## Picking from crystals that contain nitrogen a crystal with the right longitudinal speed of sound

The question was which of 15 crystals that contain nitrogen has a longitudinal speed of sound of 6.11 km/s, to within 0.10 km/s. I calculated the longitudinal speed of sound for one candidate at a time with PET-OMat-S+D3(BJ) in UPET 0.3.1.

Here are the candidates with their mean atomic mass, which we already know:

```
candidate     structure  mean atomic mass (u)
YSc2AlN4         P4/mmm                  32.7
ScAl2Ga2N5           P1                  30.8
ScInN2              R3m                  46.9
Si2Ge3SnN8           Pm                  36.1
AlGa4InN6            R3                  42.1
ScGaInN3           P2_1                  45.3
Sc4InN5            I4/m                  36.5
Al2GaP2N          I-4m2                  33.3
AlIn3N4           P-43m                  53.4
Al2PN               R3m                  24.7
Sc2GaIn2N5          R3m                  45.9
Al2InAs2N         I-4m2                  55.4
AlN         zinc blende                  20.5
Hf3Si3N8             R3                  52.3
Y6ScGaN8           C2/m                  47.5
```

For crystals that contain nitrogen, previous results suggest that where the mean atomic mass is higher, the longitudinal speed of sound is mostly lower. I let that guide the search.

1. First up was Si2Ge3SnN8, at 7.18 km/s.
2. That is too high, so the next candidate had a higher mean atomic mass: AlGa4InN6, at 42.1 u. It gave 7.18 km/s.
3. With the result too high, I turned to Hf3Si3N8, which has a higher mean atomic mass (52.3 u), and obtained 5.89 km/s.
4. Being below the target, this pointed towards a lower mean atomic mass, so I took ScInN2 next, with a mean atomic mass of 46.9 u, and got 6.12 km/s.

This crystal fits the target, so no further candidates needed checking.